The question is what biaxial strain in the (001) plane brings the mean nearest-neighbour distance of LiPN2 (I-42d) to 1.775 Å, give or take 0.001 Å. It is settled by PBE calculations in SIESTA. The available settings are -1.5, -1, -0.5 and 0 %, and no others.

The search begins at 0 %, which gives 1.778 Å. So far the result is too high. It is known that stretching a crystal usually moves its atoms apart. The search therefore moves to −1 %, which gives 1.773 Å. On a linear estimate the target lies at about −0.60 %. The nearest setting that can be used is −0.5 %. It gives 1.775 Å. That is within the tolerance, so the search ends here.